A sequence of runs with PET-OMat-S in UPET is carried out to identify the share of Cs replaced by Rb at which the lattice parameter b of CsGaS2 (C2/c) equals 12.070 Å within 0.050 Å. The settings considered here are restricted to 0, 25, 50, 75 and 100 %.

The search is begun at 100 %, where 11.466 Å is found. The first calculation used the setting at one end of the range and gave a value below the target. The search was accordingly restricted to the remaining side, where 75 % yielded 11.757 Å.

A straight line through the last two runs reaches the target at about 48 %. The nearest available setting, 50 %, gives 12.038 Å. This lies within the tolerance, and the search was concluded after three runs.